We want the strain along [010] under uniaxial stress at which the minimum direct gap of YScN2 (C2/m) reaches 0.963 eV, within 0.010 eV, and we find it with r2SCAN calculations in VASP. The runs are limited to -4.5, -3, -1.5 and 0 %, and nothing in between.

The first run, at 0 %, gives 1.028 eV. Starting at an end of the range, we get a value that is too high. That leaves one direction to search in. −1.5 % comes next and gives 0.960 eV. Close enough: the result sits within the tolerance, so the search ends here. If we interpolate between the runs, we hit exactly 0.963 eV at about −1.43 %.